## Y3TaO7 (Cmcm): finding the pressure that gives a target lattice parameter b

At which pressure does the lattice parameter b of Y3TaO7 (Cmcm) come to 10.218 Å, within 0.010 Å? We answered this with PET-OMat-S+D3(BJ) calculations in UPET. Only 0, 4, 8 and 16 GPa are available as settings for the runs.

We started at 0 GPa. This gives 10.486 Å. It is known that pressure usually shortens the lattice parameters. The result so far was too high, so the next setting was 4 GPa. This gave 10.407 Å.

The linear estimate is 13.6 GPa. The nearest setting we can use is 16 GPa. It gives 10.211 Å. This meets the target within the tolerance. The search required three runs.